Here the search runs over crystals, not settings: 13 crystals that contain selenium, each calculated in turn with WC in FLEUR, until one has a minimum direct gap of 0.744 eV within 0.060 eV. The structures used here come from an earlier relaxation with PBEsol, a different method.

For guidance we use the mean atomic mass, which is known for all candidates:

| candidate | structure | mean atomic mass (u) |
|---|---|---|
| RbAuSe | Cmcm | 120.47 |
| In4SeS3 | Pm | 79.30 |
| ZnCdSeS | R3m | 72.21 |
| ZnCdSe2 | P-4m2 | 83.93 |
| Bi4Te3Se3 | C2 | 145.56 |
| NbAu3Se4 | P-43m | 124.96 |
| ZnBeTeSe | R3m | 70.24 |
| GePbSeS | R3m | 97.72 |
| HgPbSeS | R3m | 129.71 |
| ZnSe | zinc blende | 72.18 |
| Na4SrSe2I2 | P4/mmm | 65.70 |
| ZnCdSe2 | P3m1 | 83.93 |
| MgZn3Se2S2 | P3m1 | 55.31 |

For crystals that contain selenium, earlier results suggest that the minimum direct gap is mostly smaller when the mean atomic mass is higher. We let this guide the search.

First comes Na4SrSe2I2: 2.104 eV. The result is above the target, so we move to a higher mean atomic mass. The crystal HgPbSeS, at 129.71 u, gives 0.749 eV. That matches 0.744 eV closely enough, and we have found our crystal.